Matching a required effective electron mass among crystals of space group P3m1

Which of 11 crystals of space group P3m1 reaches an effective electron mass of 0.25 mₑ, within 0.03 mₑ? Candidates are calculated one after another with PBEsol in Quantum ESPRESSO. For each candidate, the band gap is available from earlier calculations. The values are as follows.

```
candidate	band gap (eV)
Al5In3P8	1.12
SrMg2AsP	1.27
CsKHfF6	7.25
MgCdSnS3	0.51
Zn3HgTe4	0.37
YScO3	3.65
CsHfTlF6	5.87
ScGaSb2	0.40
Al4GaBN6	3.49
Li3Ag3BrCl5	1.41
TiSi2GeO8	4.49
```

In earlier results for crystals of space group P3m1, the band gap and the effective electron mass mostly rise together. A candidate with a larger band gap is therefore expected to have a larger effective electron mass. Candidate one, Al5In3P8, yields 0.39 mₑ. To bring the value down, MgCdSnS3 (band gap 0.51 eV, so smaller) is tried: 0.27 mₑ. With this result inside the tolerance, this crystal is the answer. The search ends.